This search looks for the biaxial strain in the (001) plane at which the minimum direct gap of SiO2 (rutile) equals 5.678 eV, to within 0.030 eV. All runs are done with PBEsol in Quantum ESPRESSO 7.5. A run can be set up at -3, -2, -1 and 0 %, but not at any other setting.

The first run, at 0 %, gives 5.482 eV. The result of the first run, taken at an end of the available settings, is too low. This leaves the settings on one side only. With −2 %, the calculation gives 5.843 eV. Drawing a straight line through the last two results puts the target near −1.1 %. The next run is at −1 %, the nearest setting available, and gives 5.659 eV. That meets the target within the tolerance, so the search finishes with three runs.